The question is at which pressure the lattice parameter a of AlH3 (R-3c) reaches 3.98 Å, within 0.01 Å. This can be answered with calculations using r2SCAN in GPAW 26.7.0. The set of settings is fixed at 0, 5, 10, 15 and 20 GPa, and runs outside that set are not possible.

Starting at 0 GPa, the calculation gives 4.42 Å.

Here it helps to recall that pressure usually shortens the lattice parameters. The value is currently too high, so the next run uses 10 GPa and gives 4.10 Å.

A linear estimate based on the last two runs suggests 13.7 GPa. The closest setting is 15 GPa, and the calculation there gives 4.01 Å.

The last step went the right way but not far enough, so the next run is at 20 GPa, further on. It gives 3.94 Å.

No setting hits the target. The target of 3.98 Å lies between the results for 15 GPa and 20 GPa, which are neighbouring settings, but neither result is within tolerance. The closest is 15 GPa, with 4.01 Å. A straight line between the two results reaches the target at about 17.1 GPa.